Finding a crystal with a chosen lattice parameter a among crystals with the zinc-blende structure

The task is to find, among 11 crystals with the zinc-blende structure, a crystal with a lattice parameter a of 5.585 Å to within 0.050 Å. Each candidate is calculated in turn with PBE+D4 in the unnamed plane-wave code.

The following table collects the mean atomic mass, which is known in advance for all candidates.

| candidate | mean atomic mass (u) |
|---|---|
| BP | 20.9 |
| HgS | 116.3 |
| HgSe | 139.8 |
| BeTe | 68.3 |
| MgSe | 51.6 |
| CuI | 95.2 |
| CaO | 28.0 |
| CdTe | 120.0 |
| HgTe | 164.1 |
| NaCl | 29.2 |
| SrO | 51.8 |

The choice of candidates was guided by earlier results for crystals with the zinc-blende structure, in which a higher mean atomic mass mostly came with a larger lattice parameter a.

1. For the first candidate, CaO, the calculation gives 5.212 Å.
2. Since the result lies below the target, we turn to a crystal with a higher mean atomic mass, namely SrO (51.8 u), which yields 5.579 Å.

This is the crystal that was sought, and the search ends here.